The target is a mean nearest-neighbour distance of 2.3662 Å for Ni3Pd3Si2Ge (Pm), within 0.0010 Å. The setting to vary is strain along [100] under uniaxial stress. Each run uses PET-OMat-S in UPET. The settings at which a calculation may be performed are restricted to -3, -1.5, 0, +1.5 and +3 %.

The first result is 2.3698 Å. It comes from the run at 0 %.

So far the result was too high. It is known that stretching a crystal usually moves its atoms apart. That pointed to -1.5 % as the next setting. The run gave 2.3632 Å. No setting meets the target of 2.3662 Å. The target lies between the results for -1.5 % and 0 %. These two settings are neighbours. Neither result is within the tolerance. The closest is -1.5 %, at 2.3632 Å. A straight line between the two results reaches 2.3662 Å at about -0.8 %.